The question addressed here is which share of Cd replaced by Ag gives Cd (fcc) a volume per atom of 21.719 Å³, with a tolerance of 0.200 Å³. The answer is obtained from r2SCAN calculations in VASP. Calculations are available only at the following settings: 0, 12.5, 50, 75 and 100 %.

At 100 %, the starting point, the calculation returns 17.311 Å³.

With the first run placed at the limit of the range and its value below the target, the choice of direction is fixed. The workflow proceeds to 75 %, for which the result is 17.979 Å³.

The direction of the last step was correct, though the target was not yet reached. A run at 12.5 %, further along, yields 20.849 Å³.

The last step went in the right direction but not far enough, so the next run is made further on, at 0 %. It gives 21.765 Å³.

The result matches the target within the tolerance, and the workflow stops after four runs.

The setting at which the value would equal 21.719 Å³ exactly is, by interpolation, about 0.6 %.